Here we search 13 crystals with the cubic Laves structure for one with a net spin moment per atom of 0.48 μB, accepting a deviation of 0.03 μB. The calculations, made one candidate at a time, use PBEsol in the unnamed code.

Earlier calculations have already given the density of states near the Fermi level of every candidate. These values are collected in the following table.

| candidate | DOS within 0.2 eV of the Fermi level (states/eV per atom) |
|---|---|
| TaCo2 | 1.4 |
| MgRu2 | 1.3 |
| LuMn2 | 1.3 |
| ScCo2 | 1.3 |
| HfFe2 | 0.8 |
| ZrMn2 | 1.1 |
| LuCo2 | 1.2 |
| MnCo2 | 1.1 |
| ScFe2 | 0.7 |
| Co2Mo | 1.7 |
| ZrFe2 | 0.9 |
| ThFe2 | 1.3 |
| LuFe2 | 0.9 |

To choose among the candidates, we can draw on earlier results for crystals with the cubic Laves structure. In these, crystals with a higher density of states near the Fermi level mostly have a smaller net spin moment per atom.

A first calculation is made for LuFe2. The result is 0.92 μB.

We are above the target, so we look for a higher density of states near the Fermi level. The choice falls on ZrMn2, with 1.1 states/eV per atom, which gives 0.46 μB.

This crystal therefore meets the target of 0.48 μB, and the search is complete. It took two runs.